**Matching a target density of states near the Fermi level within crystals that contain lithium**

To find a crystal among 12 crystals that contain lithium with a density of states near the Fermi level of 0.406 states/eV per atom to within 0.010 states/eV per atom, sequential PBE+D3(BJ) calculations were carried out in CP2K 2026.2. Earlier calculations had provided the mean nearest-neighbour distance for every candidate, as summarised in the following table.

| candidate | structure | mean nearest-neighbour distance (Å) |
|---|---|---|
| Li4SiSnP4 | Amm2 | 2.3767 |
| LiMg | WC type | 3.0487 |
| LiAu | CsCl type | 2.6316 |
| LiPb | CsCl type | 3.0410 |
| LiCd | Fd-3m | 2.8509 |
| LiZn | Fd-3m | 2.6011 |
| Ca2LiGa | Heusler | 3.1965 |
| Li3Ag | I4/mmm | 2.7579 |
| LiBTe2 | P3m1 | 2.3221 |
| LiInAg2 | Heusler | 2.8223 |
| LiMg | CsCl type | 2.9188 |
| Ca2LiTl | Heusler | 3.2916 |

Previous results on crystals that contain lithium showed the mean nearest-neighbour distance and the density of states near the Fermi level mostly rising together, those with a larger mean nearest-neighbour distance having a higher density of states near the Fermi level. This guided the search.

For LiZn, calculated first, the density of states near the Fermi level came out as 0.297 states/eV per atom. The result fell short of the target, so a candidate with a larger mean nearest-neighbour distance was calculated next. For LiCd, with 2.8509 Å, the result was 0.320 states/eV per atom. This result was too low, so a crystal with a larger mean nearest-neighbour distance was taken next: LiMg (WC type), with 3.0487 Å, gave 0.436 states/eV per atom. The last two results, joined by a straight line, pointed to a mean nearest-neighbour distance of about 2.9975 Å. Among those left, LiPb was closest at 3.0410 Å, and it gave 0.328 states/eV per atom. The search terminated after four runs without identifying the wanted crystal. Its mean nearest-neighbour distance was constrained by the results and the guiding rule to lie between 3.0410 Å and 3.0487 Å, yet the untried candidates all lay outside this range. The result closest to it was 0.436 states/eV per atom, obtained for LiMg (WC type).